Dependence of the mean nearest-neighbour distance of WMo2Si6 (C222) on strain along [001] under uniaxial stress

The aim was to find the strain along [001] under uniaxial stress that brings the mean nearest-neighbour distance of WMo2Si6 (C222) to 2.53 Å, within 0.01 Å. The calculations used PET-OMAD-S+D3(BJ) in UPET 0.3.1. Runs can be performed at -2.4, -1.6, -0.8 and 0 %, and at no other setting.

The first run, at -1.6 %, gave 2.50 Å.

So far the result is too low. It is known that stretching a crystal usually moves its atoms apart. The search therefore moves to -0.8 %. There the value is 2.51 Å.

The direction was right, but the step too small. We therefore continued to 0 % and obtained 2.53 Å.

This meets the tolerance. In total, the search required three runs.

The runs described in this section are listed below in the order of execution.

```
strain (%)  mean nearest-neighbour distance (Å)
-1.6                                       2.50
-0.8                                       2.51
0                                          2.53
```